The aim here is to find the thickness of a film with (10-11) faces that gives Y2TeO6 (R-3) a minimum direct gap of 3.030 eV, within 0.006 eV. I ran the calculations with PBEsol in Quantum ESPRESSO 7.5. The available settings are 4.9, 9.8, 14.7 and 19.5 Å. No runs are possible between or beyond these values.

I started at 14.7 Å, which gave 2.915 eV.

The value is too low, and one run alone does not show the direction. A second run at 19.5 Å gave 2.904 eV.

The last step went the wrong way, so I tried 9.8 Å, on the other side. It gave 2.923 eV.

Since the last step helped but fell short, I moved on to 4.9 Å, which gave 3.030 eV.

Since this lies within the tolerance, no further runs were needed. The search took four runs in total.